Which of 10 crystals of space group P3m1 that contain sulfur has a mean nearest-neighbour distance of 2.5100 Å, within 0.0100 Å? The mean nearest-neighbour distance is calculated with PET-OMAD-S in UPET, one candidate at a time. Known for all candidates is the mean atomic mass, listed here:

```
candidate   mean atomic mass (u)
MgCd5SeS5                  68.80
MgCu2SeS2                  49.08
Zn3CdSe2S2                 66.33
ScCuS2                     43.16
Cd3SeS2                    80.05
Zn3BeS4                    41.67
Cd3HgS4                    83.26
ZnBeS2                     34.63
Bi8Se3S                   161.73
Mg3CdTeS3                  51.14
```

Within crystals of space group P3m1 that contain sulfur, mean atomic mass and mean nearest-neighbour distance mostly rise together in earlier results, with a higher mean atomic mass giving a larger mean nearest-neighbour distance. This guides which candidate comes next. Cd3SeS2 comes first. Its mean nearest-neighbour distance is 2.5419 Å. Since the value is too high, MgCd5SeS5 follows, with its lower mean atomic mass of 68.80 u. The result is 2.5143 Å. This crystal is the one that was looked for, so the search ends here.